## How the biaxial strain in the (010) plane must be set to reach the wanted mean nearest-neighbour distance in WP2 (C2/m)

We seek the biaxial strain in the (010) plane at which WP2 (C2/m) has a mean nearest-neighbour distance of 2.3880 Å (tolerance 0.0010 Å). The mean nearest-neighbour distance is calculated with PBEsol, using GPAW. Restrict the search to -0.5, 0, +0.5 and +1 %, since these are the only settings at which runs can be carried out.

We start at 0 % and obtain 2.3807 Å. The value so far is too low. Since stretching a crystal usually moves its atoms apart, the next setting to try is +1 %, which gives 2.3965 Å. A straight line through the last two runs reaches the target at about +0.46 %. The nearest available setting is +0.5 %, which gives 2.3886 Å. This is within the tolerance of the target, so the search ends here.

The following table sets out each run in turn, in the order in which the calculations were made.

| strain (%) | mean nearest-neighbour distance (Å) |
|---|---|
| 0 | 2.3807 |
| 1 | 2.3965 |
| 0.5 | 2.3886 |